W2Se3S (single layer): finding the share of W replaced by Mo that gives the wanted effective hole mass

Using GFN1-xTB in tblite, I searched for the share of W replaced by Mo at which W2Se3S (single layer) has an effective hole mass of 1.93 mₑ, to within 0.06 mₑ. The available runs cover 0, 25, 50 and 100 % and nothing in between.

Starting at 25 %, I obtain 0.85 mₑ. That is too low, and one run does not tell me which way to go, so I try 0 % next. It gives 0.78 mₑ. Wrong direction. At 50 %, on the other side, the result is 0.92 mₑ. The last step went the right way but not far enough, so I go further, to 100 %. It gives 1.96 mₑ. That is close enough, so no further runs were needed. Between the runs, the interpolated setting for exactly 1.93 mₑ is about 98.6 %.